For AlP (zinc blende), the biaxial strain in the (110) plane is adjusted until the minimum direct gap comes to 4.628 eV, within 0.020 eV. The minimum direct gap is calculated with PBEsol0 in VASP 6.6.1. The input structures had been relaxed with PBE. Runs are available only at -1.2, 0, +1.2 and +2.4 %.

Run one is at 0 % and gives 4.577 eV. The result is too low. To learn the direction, a second run is made at +1.2 %. It gives 4.311 eV. The direction was wrong. At −1.2 %, on the other side, the result is 4.633 eV. The search finished after three runs. The last result is within the tolerance. An exact value of 4.628 eV would lie at about −1.09 %, by interpolation between the runs.

All runs are listed below in the order they were made.

```
strain (%),minimum direct gap (eV)
0,4.577
1.2,4.311
-1.2,4.633
```